Among 8 crystals of space group I-4, one with a formation energy of −0.7632 eV/atom (tolerance 0.0300 eV/atom) is sought. Candidates are calculated one by one using vdW-DF-cx in SIESTA 5.4.2.

Table of mean nearest-neighbour distances for all candidates, taken from earlier calculations:

| candidate | mean nearest-neighbour distance (Å) |
|---|---|
| MgIn2GeN4 | 2.0004 |
| MgCdGe2P4 | 2.4164 |
| Cu2ZnSnS4 | 2.3199 |
| ZnAg2SnS4 | 2.3972 |
| MgAl2GeN4 | 1.9223 |
| Li2ZnSnS4 | 2.3765 |
| MgGa2GeN4 | 1.9413 |
| ZnAu2SnS4 | 2.3931 |

For crystals of space group I-4, earlier results link a larger mean nearest-neighbour distance to a mostly higher formation energy. The next candidate is chosen on that basis.

The search begins with MgAl2GeN4, for which the result is −1.2139 eV/atom. The result is too low. Cu2ZnSnS4, with a larger mean nearest-neighbour distance (2.3199 Å), follows and gives −0.5965 eV/atom. This is too high, so a crystal with a smaller mean nearest-neighbour distance is next: MgIn2GeN4, with 2.0004 Å. It gives −0.4722 eV/atom. The value for MgIn2GeN4 went the wrong way, which shows that mean nearest-neighbour distance is not all that counts. The search proceeds. Since the result is above target, MgGa2GeN4 is chosen for its smaller mean nearest-neighbour distance of 1.9413 Å. It gives −0.7658 eV/atom. That matches the target of −0.7632 eV/atom, so this crystal is the one sought. The search is complete after four runs.